Using PBE+D3(BJ) in CP2K, we searched for the biaxial strain in the (0001) plane that brings the density of Bi2Te2S (R-3m) to 7.603 g/cm³, with a tolerance of 0.007 g/cm³. The set of settings we were able to run comprises -0.8, 0, +0.8 and +1.6 % and nothing else.

We began at 0 % and obtained 7.553 g/cm³. Since stretching a crystal usually lowers its density, and the value found so far was too low, the search shifted to −0.8 %, where the result was 7.607 g/cm³.

This lies within the tolerance, so the search ended here after two runs. The runs suggest, by interpolation, that the precise value of 7.603 g/cm³ would be obtained at around −0.741 %.